Finding a crystal with a given minimum direct gap among crystals of space group C2/m

The question here is which of 14 crystals of space group C2/m has a minimum direct gap of 1.664 eV, to within 0.100 eV. We calculate the minimum direct gap for one candidate at a time with PBEsol in VASP 6.6.1. From previous calculations, the mean nearest-neighbour distance of each candidate is as follows.

```
candidate   mean nearest-neighbour distance (Å)
Pb3Te2Se                                 3.1122
AgNbO3                                   1.9414
Si3SnO8                                  1.8077
Sc3AlGa2N6                               2.0608
ZrGeO4                                   1.8437
AlGaCu2O4                                1.8737
Na3In2CoO6                               2.0963
Cd2GeSn2O8                               1.9977
Mg2Sb2O7                                 1.9260
Sc3GaN4                                  2.1863
GaSbO4                                   1.9110
Sc5Al3N8                                 2.1297
LiZr2SbO6                                2.0062
Ca3PbO4                                  2.3772
```

In earlier work on crystals of space group C2/m, the minimum direct gap has generally been smaller where the mean nearest-neighbour distance is larger, so we pick candidates with that in mind.

Starting with Cd2GeSn2O8, the result is 0.782 eV.

The value falls short of the target, which points to a smaller mean nearest-neighbour distance. The next candidate is Si3SnO8, with 1.8077 Å, giving 3.317 eV.

The last two results, taken on a straight line, reach the target at a mean nearest-neighbour distance of approximately 1.9316 Å. The candidate closest to this value is Mg2Sb2O7 (1.9260 Å), for which the result is 2.376 eV.

The result is too high. Choosing a larger mean nearest-neighbour distance, we take AgNbO3, whose mean nearest-neighbour distance is 1.9414 Å, and get 1.700 eV.

That matches the target of 1.664 eV, and the search stops after four runs.